**Finding the strain along [001] under uniaxial stress at which MgZn2O3 (I-4m2) reaches a target minimum direct gap**

This part of the report searches for the strain along [001] under uniaxial stress that gives MgZn2O3 (I-4m2) a minimum direct gap of 3.43 eV, within 0.01 eV, based on calculations with GLLB-SC in GPAW. Before these calculations, the structures of the crystals had been relaxed with a different method, PBEsol. Only the settings 0, +1.5, +3 and +4.5 % were available for the runs.

A first run was made at 0 % and gave 3.47 eV. Run one used an end setting and came out too high. That leaves settings on one side only. Next is +3 %, which gives 3.41 eV. A straight line through the last two runs reaches the target at about +2.0 %, so the next run was made at the nearest available setting, +1.5 %, which gives 3.43 eV. This meets the target of 3.43 eV within the tolerance, which brought the search to an end.